For HfTiN2 (P4/mmm), the question was which biaxial strain in the (100) plane would bring the strain normal to the plane to -0.3 %, within 0.1 %. Runs with PBEsol in Quantum ESPRESSO were made to settle it. Calculations were limited to the settings -1, -0.5, +0.5 and +1 %.

A first run was made at -0.5 %. It gave 0.3 %.

Given a value that was too high, and given that a crystal that is stretched in a plane usually gets thinner across it, the search moved to +0.5 %. The calculation returned -0.3 %.

The value was within the tolerance of the target, which ended the search.